The aim was an electron affinity of 4.412 eV for CdSnO3 (R-3), within 0.040 eV, by adjusting the thickness of a film with (0001) faces. All runs were vdW-DF2 calculations in SIESTA 5.4.2. The crystal structures themselves come from an earlier relaxation with PBEsol. I should mention that I'm limited to 5, 10, 15 and 20 Å, and runs at any other setting aren't possible.

The first run, at 20 Å, gave 5.270 eV.

The first run used a setting at one end of the range, and its result was too high. That leaves only the settings on one side, so I tried 10 Å next, which gave 5.008 eV.

Since the value moved towards the target without reaching it, I carried on in the same direction to 5 Å, which gave 4.424 eV.

That falls within the tolerance, so no further runs were needed.

In case it's useful, here is the full set of runs, in the order they were done.

```
thickness (Å)  electron affinity (eV)
20                              5.270
10                              5.008
5                               4.424
```